### Search over pressure for a given lattice parameter a of ZnCdO2 (P3m1)

For ZnCdO2 (P3m1), the pressure is sought at which the lattice parameter a equals 3.2545 Å within 0.0100 Å. The search uses LDA as implemented in SIESTA 5.4.2. Only the settings 0, 5, 10 and 20 GPa are available for these runs.

The first run, at 0 GPa, gives 3.3480 Å.

It is known that pressure usually shortens the lattice parameters. With the present value too high, the search therefore moves to 10 GPa, which returns 3.2482 Å.

The result is within tolerance, which concludes the search.

Interpolation between the results puts the setting for exactly 3.2545 Å at approximately 9.37 GPa.